Screening crystals that contain tellurium for a chosen effective hole mass

This section searches 12 crystals that contain tellurium for an effective hole mass of 0.387 mₑ, within 0.010 mₑ. Each candidate is calculated in turn with r2SCAN in VASP 6.6.1.

The table shows the minimum direct gap for each candidate. These values were obtained in earlier calculations.

```
candidate           minimum direct gap (eV)
MgZnCd4Te6 (Cm)                       1.429
Zn3Te2S (Cmc2_1)                      2.057
Cd5HgTe6 (Cm)                         0.828
K2TeBr6 (Fm-3m)                       2.384
ZnHg2PbTe4 (R3m)                      0.498
Mg5ZnTe6 (P31m)                       2.809
Cd4Te2SeS (P-42m)                     0.920
Sn2Pb3Te4Se (R3m)                     0.545
ZnCdHgTe3 (Cm)                        0.679
Ga2In2Te3Se (Fmm2)                    0.718
Zn4TeSe3 (P3m1)                       1.039
Zn4HgTe5 (R3m)                        0.863
```

Within crystals that contain tellurium, the effective hole mass is mostly larger where the minimum direct gap is larger. This rule from earlier results directs the search.

Sn2Pb3Te4Se is calculated first. It gives 0.110 mₑ. This is below the target. The next crystal is Zn4TeSe3, whose minimum direct gap of 1.039 eV is larger. It gives 0.312 mₑ. By a straight line through the last two points, the target lies near a minimum direct gap of 1.222 eV. Of the candidates left, MgZnCd4Te6 is closest, with 1.429 eV. It yields 0.254 mₑ. MgZnCd4Te6 does not follow the rule of thumb. Its result lies further from the target. Clearly the minimum direct gap is not the whole story, and the search continues. To bring the value up, I pick Zn3Te2S, with a larger minimum direct gap (2.057 eV), and get 0.391 mₑ. The result matches the target of 0.387 mₑ within the tolerance. The search ends with this crystal.